The strain along the line at right angles to a shortest lattice vector under uniaxial stress at which Sb2S2O (single layer) reaches the wanted minimum direct gap

The question was which strain along the line at right angles to a shortest lattice vector under uniaxial stress brings the minimum direct gap of Sb2S2O (single layer) to 1.79 eV, give or take 0.01 eV. I answered it with PBEsol+D3 runs in SIESTA. We can only run it at 0, +1.2, +2.4 and +4.8 %.

At 0 %, the result was 1.74 eV. My first run was at an end of the range. The value came out too low. That leaves settings on one side only, so I moved to +1.2 %. It gives 1.79 eV. This lies within the tolerance of the target. The search took two runs.